Search for a target minimum direct gap among crystals of four elements

The aim is to find which of 13 crystals of four elements has a minimum direct gap of 1.938 eV, within 0.100 eV. The minimum direct gap is calculated for one candidate at a time with r2SCAN+rVV10 in VASP 6.6.1. Before the calculations, the structures were relaxed using rVV10. The following table gives the known mean atomic mass of every candidate.

| candidate | structure | mean atomic mass (u) |
|---|---|---|
| PtGeSe2S2 | P2/m | 81.63 |
| ScTaPb2O6 | Pmm2 | 73.63 |
| ZrSnSeS3 | P3m1 | 64.18 |
| TiSnPb2O6 | P4mm | 67.70 |
| InGeSb3S7 | P3m1 | 64.76 |
| TaPb2BiO6 | Pmm2 | 90.03 |
| GeBi2Sb2Se7 | P3m1 | 107.24 |
| LaTaPb2O6 | Pmm2 | 83.03 |
| PbAs2Te2Se2 | R-3m | 110.03 |
| ScBiSb2Te6 | Cm | 126.31 |
| GeBiSb3Te7 | P3m1 | 128.34 |
| GeBi3SbSe7 | P3m1 | 114.51 |
| Ge4TeSe2S | Pm | 76.02 |

Among crystals of four elements, a higher mean atomic mass has mostly gone together with a smaller minimum direct gap in earlier results, and the choice was made accordingly.

ScBiSb2Te6 is calculated first. Its minimum direct gap is 0.730 eV. Because the result is too low, TaPb2BiO6 is calculated next, as its mean atomic mass of 90.03 u is lower. It gives 1.873 eV. This crystal is therefore the one that was looked for.